Which of 9 crystals of four elements has a bulk modulus of 155.8 GPa, within 9.0 GPa? The bulk modulus is calculated for one candidate at a time with PET-OMat-S in UPET 0.3.1. Earlier calculations provide the volume per atom for every candidate, as shown below.

| candidate | structure | volume per atom (Å³) |
|---|---|---|
| Al3GaSbAs3 | Imm2 | 25.20 |
| TiNb2CN2 | P-3m1 | 10.73 |
| CrWMoC2 | R3m | 10.99 |
| NbVIr2O8 | Pmmm | 11.21 |
| Ta2W3MoN6 | P3m1 | 12.32 |
| CaCdPCl | Pmm2 | 24.30 |
| Ga3In2BSb6 | Pmm2 | 29.74 |
| Hf4PtSnC4 | P3m1 | 17.70 |
| AlW3Mo2N6 | Cm | 10.01 |

For crystals of four elements, earlier results indicate that the bulk modulus mostly falls as the volume per atom rises: a larger volume per atom usually means a lower bulk modulus. This informs the selection. For Al3GaSbAs3, the first candidate, the bulk modulus comes out as 58.7 GPa. Too low, so the search turns to a smaller volume per atom, choosing Hf4PtSnC4 (17.70 Å³), which gives 126.2 GPa. From the last two results, a linear estimate gives a volume per atom of about 14.41 Å³. The closest candidate left is Ta2W3MoN6 (12.32 Å³), which gives 263.7 GPa. The results so far and the search rule place the sought crystal at a volume per atom between 12.32 Å³ and 17.70 Å³, but none of the remaining candidates falls in this range. The closest result, 126.2 GPa, was obtained for Hf4PtSnC4.